The biaxial strain in the (001) plane is sought at which the mean nearest-neighbour distance of Li4NiPdAs4 (C2/m) comes to 2.4937 Å, within 0.0009 Å. The mean nearest-neighbour distance is calculated with LDA in SIESTA. Restriction: the setting is limited to -1, -0.5, 0, +0.5 and +1 %.

The first run is at -0.5 % and gives 2.4975 Å. The value is too high. Given that stretching a crystal usually moves its atoms apart, the appropriate next setting is -1 %. The run with -1 % gives 2.4933 Å. This is close enough to the target, and the search ends here after two runs.